### A search among crystals that contain sulfur for a chosen effective hole mass

Calculations with PBEsol+D3(BJ) in SIESTA 5.4.2 were made, one candidate at a time, to find which of 8 crystals that contain sulfur reached an effective hole mass of 0.427 mₑ, within 0.050 mₑ. Relaxation of the crystal structures had been carried out beforehand with PBE. The band gap of each candidate was already known from earlier calculations and is listed below.

```
candidate    structure  band gap (eV)
AlAgSeS             Cc           1.54
Na4SiGeS5O          Cm           2.08
Zn5CdSeS5         P3m1           1.29
Na4SiGeS4O2         Cm           2.42
ZnS             P6_3mc           2.17
CsAgH4SO5           Cm           2.98
InPS4              I-4           2.30
Na4SiGeS6           Cm           2.23
```

Earlier results for crystals that contain sulfur showed that those with a larger band gap mostly had a larger effective hole mass, and this guided the choice of candidates.

First, CsAgH4SO5 was calculated, with a result of 4.463 mₑ.

The result was too high. A candidate with a smaller band gap was therefore chosen, AlAgSeS at 1.54 eV, and it gave 0.498 mₑ.

This was too high, so a crystal with a smaller band gap was tried next: Zn5CdSeS5, with a band gap of 1.29 eV. It gave 0.428 mₑ.

With this result the crystal being looked for had been found, after three runs.